## Searching crystals of two elements for a wanted Fermi velocity

Here it is shown how one of 13 crystals of two elements can be found with a Fermi velocity within 0.200 ×10⁵ m/s of 6.025 ×10⁵ m/s. Each calculation is made with LDA in Quantum ESPRESSO and covers a single candidate. The mean nearest-neighbour distance of each candidate is known from earlier calculations and is listed in the following table.

| candidate | structure | mean nearest-neighbour distance (Å) |
|---|---|---|
| SnP | rock salt | 2.740 |
| TiSe2 | CdI2 type | 2.512 |
| CrP | NiAs type | 2.284 |
| AgMo3 | Cu3Au type | 2.772 |
| TaS2 | R-3m | 2.443 |
| MoAs | I4_1md | 2.523 |
| InNi | CsCl type | 2.653 |
| AgPt | WC type | 2.743 |
| IrTe2 | CdI2 type | 2.648 |
| VFe | CsCl type | 2.431 |
| WS2 | CdI2 type | 2.402 |
| MnCo3 | Cu3Au type | 2.399 |
| CuPd | CsCl type | 2.538 |

In earlier results for crystals of two elements, crystals with a larger mean nearest-neighbour distance mostly showed a higher Fermi velocity. Candidates are therefore picked with this trend in mind.

1. The search is started with TaS2. Its Fermi velocity comes out as 5.500 ×10⁵ m/s.
2. A larger mean nearest-neighbour distance should bring the value up, so MoAs is chosen, with 2.523 Å. Its result is 3.524 ×10⁵ m/s.
3. The rule of thumb does not hold for MoAs: its result has moved away from the target. Other factors besides mean nearest-neighbour distance must play a part, and the search is continued. A larger mean nearest-neighbour distance should bring the value up, so IrTe2 is chosen, with 2.648 Å. Its result is 5.955 ×10⁵ m/s.

The crystal that was sought has thus been found.